Crystals of space group P3m1: picking a crystal by its minimum direct gap

Find one of 13 crystals of space group P3m1 whose minimum direct gap is 1.52 eV, within 0.10 eV. You compute the candidates one after another using HSE06 in VASP. The structures come from an earlier relaxation with r2SCAN, not with the method used here.

You start from the known mean atomic masses of the candidates, listed below.

```
candidate   mean atomic mass (u)
GaIn2Sb3                  110.77
ScGa5N6                    39.80
YAgS2                      65.22
MgSiP2                     28.58
Si5Ge11                    58.71
Zn3HgTe2S2                 89.51
Al2InP3                    43.62
Ga5BAs6                    67.41
Cd2HgTe3                  134.70
Y2AlGaN4                   41.32
ScAl3N4                    22.74
In3AsP2                    80.22
KYMgH6                     17.60
```

The choice follows a trend from earlier results for crystals of space group P3m1. Where the mean atomic mass is higher, the minimum direct gap is mostly smaller.

The search begins with Zn3HgTe2S2. The calculation yields a minimum direct gap of 0.20 eV.

Since the value falls short of the target, Si5Ge11 comes next, with a lower mean atomic mass of 58.71 u. It gives 0.80 eV.

A linear estimate from the last two results points to a mean atomic mass near 21.75 u. The closest remaining candidate is ScAl3N4 (22.74 u), which yields 4.28 eV.

The last two points suggest, on a straight line, a mean atomic mass of roughly 51.27 u. Among the remaining crystals Al2InP3 is closest, at 43.62 u. Its result is 2.75 eV.

None of the untried candidates has a mean atomic mass between 43.62 u and 58.71 u, the range that the results and the search rule point to. The search therefore ends without a match after four runs. The closest value comes from Si5Ge11: 0.80 eV.